Which of 9 crystals that contain hafnium has a mean nearest-neighbour distance of 1.938 Å within 0.030 Å? Candidates calculated in turn with PBEsol using Quantum ESPRESSO. Known mean atomic mass for all candidates:

| candidate | structure | mean atomic mass (u) |
|---|---|---|
| Sr3ZrHf2O9 | P4/mmm | 57.00 |
| HfSe | WC type | 128.73 |
| HfNb3O8 | Pmmm | 48.77 |
| HfSn3Se8 | I-42m | 97.20 |
| HfTi7Si7Ge | Pm | 48.92 |
| ZrHfO4 | Pmc2_1 | 55.62 |
| SrCaHfRuO6 | I-4 | 50.33 |
| Zr3Hf3N4 | Cm | 86.52 |
| HfTi3O8 | Cmmm | 37.51 |

The choice of candidates relies on earlier results for crystals that contain hafnium, in which a higher mean atomic mass has mostly come with a larger mean nearest-neighbour distance.

1. HfSn3Se8 first. Result 2.637 Å.
2. Above target, so lower mean atomic mass next: HfTi3O8, mean atomic mass 37.51 u, gives 1.959 Å.

Accepted as the crystal looked for. Total: two runs.